A screen of crystals of space group I4_1/a that contain oxygen for a target Young's modulus

Using PET-OMAD-S in UPET, we went through 13 crystals of space group I4_1/a that contain oxygen one candidate at a time, looking for one with a Young's modulus of 146 GPa, within 7 GPa. We start from the mean nearest-neighbour distance values of the candidates, which earlier calculations have already provided.

| candidate | mean nearest-neighbour distance (Å) |
|---|---|
| GeSnO4 | 1.839 |
| ZrGeO4 | 1.839 |
| BaWO4 | 1.948 |
| SnSiO4 | 1.735 |
| ZrHfO4 | 2.053 |
| MoPbO4 | 1.917 |
| ZrSiO4 | 1.739 |
| BiVO4 | 1.840 |
| BiAsO4 | 1.852 |
| RbTcO4 | 1.918 |
| BaMoO4 | 1.934 |
| SrWO4 | 1.922 |
| NiAu2O4 | 1.908 |

We are guided by earlier results for crystals of space group I4_1/a that contain oxygen, in which a larger mean nearest-neighbour distance mostly came with a lower Young's modulus.

1. For MoPbO4, the first candidate, we obtain 67 GPa.
2. Being below the target, this calls for a candidate with a smaller mean nearest-neighbour distance. GeSnO4, at 1.839 Å, gives 145 GPa.

The result falls within the tolerance, so this is the crystal the search was after.